### Search for the biaxial strain in the (0001) plane that gives Zn4TeSe2S (P3m1) a target mean nearest-neighbour distance

Sought: the biaxial strain in the (0001) plane at which the mean nearest-neighbour distance of Zn4TeSe2S (P3m1) reaches 2.481 Å, within 0.001 Å. This is answered by calculations with PET-OMat-S in UPET. The available settings are limited to 0, +0.8, +1.6 and +2.4 %.

First, 0 % is tried, giving 2.467 Å. The value so far is too low. Since stretching a crystal usually moves its atoms apart, +0.8 % was run next. It gave 2.472 Å. A linear estimate from the last two runs puts the target near +2.24 %. The closest setting available is +2.4 %, which gives 2.481 Å. This result lies within the tolerance, so no further runs are needed. Total: three runs.

A summary of every run is given below, in the order of execution.

| strain (%) | mean nearest-neighbour distance (Å) |
|---|---|
| 0 | 2.467 |
| 0.8 | 2.472 |
| 2.4 | 2.481 |